## Biaxial strain in the (001) plane and the volume per atom of MgNb2O6 (P4_2/mnm)

The target is a volume per atom of 11.23 Å³ for MgNb2O6 (P4_2/mnm), within 0.01 Å³. To find the biaxial strain in the (001) plane that gives it, runs with PBEsol in VASP 6.6.1 were made. For this search, the permitted settings are -1.5, -1, -0.5 and 0 % and no others.

Starting at −0.5 %, the calculation yields 11.26 Å³. It is known that stretching a crystal usually gives it more volume. As the current value is too high, the next setting is −1.5 %, and it gives 11.11 Å³. Since the results at −1.5 % and −0.5 % bracket the target, −1 % is tried next and gives 11.19 Å³. No setting reaches the target. The results for the neighbouring settings −1 % and −0.5 % lie on either side of 11.23 Å³, but neither is within the tolerance. Closest is −0.5 %, at 11.26 Å³. A straight line between the two results crosses 11.23 Å³ at about −0.71 %.

Below, the runs appear in the sequence in which they were carried out.

```
strain (%)  volume per atom (Å³)
−0.5                       11.26
−1.5                       11.11
−1                         11.19
```